# Adjusting thickness of a film with (10-10) faces to reach a set mean nearest-neighbour distance for NbW2 (CdI2 type)

Question: at which thickness of a film with (10-10) faces does the mean nearest-neighbour distance of NbW2 (CdI2 type) reach 2.49 Å, within 0.01 Å? Answered by calculations with rev-vdW-DF2 in CP2K 2026.2. Settings that can be run are limited to 3.9, 7.8, 11.7 and 15.6 Å.

Run 1, at 7.8 Å, gives 2.61 Å.

Above target. To find the direction, a second run at 15.6 Å: 2.69 Å.

The value moved away from the target, so the next run is at 3.9 Å, on the opposite side. It gives 2.50 Å.

That meets the target 2.49 Å within tolerance. Search stopped after three runs.